At which pressure does the minimum direct gap of Ti3Bi4O12 (I4/mmm) reach 2.767 eV, within 0.010 eV? We answer this with r2SCAN calculations in VASP. The search is limited to the settings 0, 2.5, 5 and 7.5 GPa.

Starting at 5 GPa, the calculation gives 2.951 eV. The value lies above the target. A single run gives no direction, so we try 7.5 GPa next and obtain 3.013 eV.

The result moves away from the target, so we reverse the direction and run at 2.5 GPa, obtaining 2.874 eV. A straight line through the two latest results meets the target near -1.3 GPa, so the next run uses 0 GPa and returns 2.773 eV. The target of 2.767 eV is met within the tolerance, so no further run is needed.